Calculations at the PET-MAD-S 1.6 level in UPET are used here to find at which biaxial strain in the (001) plane the volume per atom of Na2PtO3 (Fddd) equals 10.775 Å³, within 0.020 Å³. We can run the calculations at -3, -2, -1 and 0 %, and at no other settings.

At 0 %, the first result is 11.082 Å³. The value so far is too high. Because stretching a crystal usually gives it more volume, the next run uses -1 %, which gives 10.931 Å³.

The linear estimate through the last two points is about -2.0 %. At -2 %, the nearest setting available, the result is 10.781 Å³. Here the result falls within the tolerance around the target 10.775 Å³, and the search ends.